## The maximum atomic spin moment of crystals that contain manganese and a search for a chosen value

In this part I wanted to find out which of 12 crystals that contain manganese has a maximum atomic spin moment of 2.82 μB, within 0.09 μB. I calculated the maximum atomic spin moment for one candidate at a time with MS2 in GPAW 26.7.0. From earlier calculations, I already knew the volume per atom of each candidate. These values are listed here:

| candidate | structure | volume per atom (Å³) |
|---|---|---|
| MnHg | CsCl type | 17.79 |
| MnZn | CsCl type | 12.79 |
| MnAu2Sn | Heusler | 18.03 |
| MnAu | CsCl type | 16.21 |
| MnCu2PbS4 | I-42m | 21.08 |
| MnGa4 | Im-3m | 17.03 |
| MnPd | CsCl type | 14.80 |
| Mn3Ge | Cu3Au type | 12.11 |
| MnPt3 | Cu3Au type | 14.59 |
| MnCu2SnS4 | I-42m | 20.36 |
| Mn2TeSe | P4/mmm | 21.89 |
| MnNi3 | Cu3Au type | 11.01 |

I chose the next candidate based on earlier results for crystals that contain manganese, where a larger volume per atom usually comes with a larger maximum atomic spin moment.

The search started with MnPt3, whose maximum atomic spin moment turned out to be 3.81 μB. The value was too high. I therefore picked Mn3Ge, with a smaller volume per atom of 12.11 Å³, and got 1.98 μB. A straight line through the last two results puts the target at a volume per atom of about 13.25 Å³. Of the candidates left, MnZn (12.79 Å³) comes nearest, and it gave 2.78 μB. I took this crystal as the answer, having made three runs.